**Finding a surface energy match among films with (11-20) faces**

Target: surface energy of 1.967 J/m², tolerance 0.080 J/m², among 11 films with (11-20) faces. Surface energy is computed per candidate, using PBE in VASP.

For each candidate, mean nearest-neighbour distance is already known from earlier calculations:

```
candidate        crystal structure    film  mean nearest-neighbour distance (Å)
BN(11-20)                 wurtzite  11.5 Å                               1.5231
ZrTiC2(11-20)                 R-3m   4.8 Å                               2.1731
ScAlO3(11-20)                  R-3   5.1 Å                               1.8772
NiPt(11-20)                   R-3m   5.4 Å                               2.5271
MgBeO2(11-20)                 P3m1   4.5 Å                               1.6659
Cd2TeSe(11-20)                P3m1   4.5 Å                               2.6553
Sb(11-20)                     R-3m  17.5 Å                               2.8751
Al2NiAg(11-20)                 R3m   4.3 Å                               2.5323
HfNbN2(11-20)                P-6m2   9.1 Å                               2.1445
InGaZnO4(11-20)                R3m   8.4 Å                               1.9706
PtTe2(11-20)             CdI2 type   6.1 Å                               2.6421
```

The choice follows a trend seen before in films with (11-20) faces. A larger mean nearest-neighbour distance there mostly means a lower surface energy.

1. HfNbN2(11-20) is run first and gives 2.325 J/m².
2. Result too high. Next candidate ZrTiC2(11-20), mean nearest-neighbour distance 2.1731 Å, larger than before. Result 3.314 J/m².
3. Against expectation, ZrTiC2(11-20) lands further from the target. So mean nearest-neighbour distance is not the only factor. Result too high. Next candidate Sb(11-20), mean nearest-neighbour distance 2.8751 Å, larger than before. Result 0.450 J/m².
4. Line through the last two results: mean nearest-neighbour distance ≈ 2.5033 Å. Nearest candidate left is NiPt(11-20) at 2.5271 Å. It gives 2.010 J/m².

Match found after four runs: this is the crystal that was sought.